We look for a crystal with a minimum direct gap of 2.294 eV, give or take 0.100 eV, among 14 crystals that contain aluminium. Each candidate is calculated in turn with PBE0@PBE in GPAW. Structural relaxation was done beforehand with PBEsol. For every candidate we already know the mean atomic mass, as listed below.

```
candidate   structure  mean atomic mass (u)
Al4As3P            Cm                  45.5
Al2In2As3P         Cm                  67.4
Sr2NbAlO6      P4/mmm                  39.1
Al5GaN6          P3m1                  24.1
AlNO4          P3_221                  17.5
Al3Ga2InN6       P3m1                  34.9
AlGa2N3          Immm                  34.7
AlGaSbP           R3m                  62.4
AlInAs2         P-4m2                  72.9
AlBPN             R3m                  20.7
AlInO3             Cm                  38.0
AlIn3P4          Pmm2                  61.9
Al2GaP3         I-4m2                  36.1
GaAl3N4         P-4m2                  25.8
```

In crystals that contain aluminium, as earlier results show, the minimum direct gap mostly decreases as the mean atomic mass becomes higher. This served as our guide in the search. The first candidate is Al3Ga2InN6, and its minimum direct gap comes out as 3.041 eV. Since the value is too high, the next choice is Sr2NbAlO6, with a higher mean atomic mass of 39.1 u. Its result is 3.767 eV. With Sr2NbAlO6 the value went the wrong way, contrary to the rule of thumb. This shows that the mean atomic mass alone does not decide the result, and the search goes on. To bring the value down, we take AlIn3P4, which has a higher mean atomic mass (61.9 u). This gives 2.566 eV. A straight-line estimate through the latest two results gives a mean atomic mass of about 67.1 u. Of the candidates not yet calculated, Al2In2As3P lies nearest, at 67.4 u, and yields 2.242 eV. This is within the tolerance of the target value, so this crystal is the one we wanted and no further candidates need to be checked.